We want the biaxial strain in the (0001) plane at which Sc2InN3 (P-3m1) has a mean nearest-neighbour distance of 2.239 Å, with a tolerance of 0.002 Å. Each run is an LDA calculation in the unnamed plane-wave code. Runs can be done at 0, +1, +2 and +3 %, and at no other setting.

The first setting tried is 0 %, which gives 2.227 Å. At this point the result is too low. It is known that stretching a crystal usually moves its atoms apart. Applying this, the next setting is +1 %, and the run gives 2.238 Å. This is within the tolerance, so the search ends.